Screening films with (001) faces for a required ionisation energy

We look among 12 films with (001) faces for one with an ionisation energy of 7.561 eV, to within 0.200 eV. Each candidate is calculated separately with LDA in VASP 6.6.1. Keep in mind that the geometries come from an earlier relaxation with r2SCAN.

Earlier calculations give the following values of band gap for the candidates:

```
candidate       crystal structure    film  band gap (eV)
CsReO4(001)              I4_1/amd  11.0 Å          4.141
TaInO4(001)                  P2/c  10.4 Å          2.687
Y2HfO5(001)                  Cmcm  16.1 Å          3.139
RuS2(001)                    Pa-3  11.2 Å          0.871
Sc2AlN3(001)               I4/mmm   6.5 Å          0.617
Na4ZnCdS4(001)               I222  21.8 Å          1.936
RbCl(001)               rock salt  13.4 Å          4.519
Pb3Se2S(001)                 Immm  12.8 Å          0.851
HfO2(001)                  P2_1/c   7.9 Å          4.083
SrS(001)                rock salt  17.9 Å          2.278
TiO2(001)                    C2/m  12.5 Å          2.416
Hf2N2O(001)                  C2/c   4.8 Å          0.401
```

Earlier results for films with (001) faces show that those with a larger band gap mostly have a higher ionisation energy. We use this to guide the choice of the next candidate.

Run 1: RuS2(001), giving 5.275 eV.

Too low. We move to a crystal with a larger band gap, namely Y2HfO5(001) (3.139 eV), which gives 4.710 eV.

Y2HfO5(001) did not follow the rule of thumb and moved the result away from the target. We continue, keeping in mind that band gap is not the whole story. Since the value is too low, the next choice is CsReO4(001), whose band gap of 4.141 eV is larger. It yields 7.680 eV.

That result is within the tolerance, so this crystal is the one sought.